The aim here is to find the pressure that gives HfSnSe4 (P-4m2) a mean nearest-neighbour distance of 2.678 Å within 0.001 Å. All calculations were done with PBE in CP2K 2026.2. Only 0, 0.5, 1, 1.5 and 2 GPa can be used as settings.

Starting at 0 GPa, I obtain 2.682 Å.
At this point the result was too high. It is known that pressure usually brings the atoms closer together, so the next run used 1 GPa and gave 2.674 Å.
A linear estimate from the last two points gives about 0.50 GPa, so I chose the nearest available setting, 0.5 GPa. This yields 2.678 Å.
This is within the tolerance of the target, so I stopped the search here.

The following table gives the complete sequence of runs described above.

| pressure (GPa) | mean nearest-neighbour distance (Å) |
|---|---|
| 0 | 2.682 |
| 1 | 2.674 |
| 0.5 | 2.678 |